# Locating a wanted effective electron mass among crystals of space group R32

Among 11 crystals of space group R32, which one has an effective electron mass of 0.52 mₑ to within 0.02 mₑ? I find out by calculating candidates one by one with LDA, in SIESTA 5.4.2.

For each candidate, the table gives its band gap from earlier calculations.

\begin{tabular}{lr}
\hline
candidate & band gap (eV) \\
\hline
YInO3 & 2.6 \\
BaSc2B2O7 & 4.2 \\
SrSc2B2O7 & 4.5 \\
AlGaS3 & 1.2 \\
MgSnO3 & 2.2 \\
YAlO3 & 4.1 \\
AlInS3 & 1.4 \\
AlInO3 & 2.5 \\
ScInO3 & 2.8 \\
YTlO3 & 1.1 \\
ZnSnO3 & 1.1 \\
\hline
\end{tabular}

Among crystals of space group R32, a larger band gap has mostly gone with a larger effective electron mass in earlier results. I let this guide which candidate to try.

1. The first candidate is ZnSnO3, and its effective electron mass comes out as 0.19 mₑ.
2. That is too low, so I turn to a crystal with a larger band gap: YAlO3, whose band gap is 4.1 eV. It gives 0.51 mₑ.

With this result the crystal matches the target, and I stop.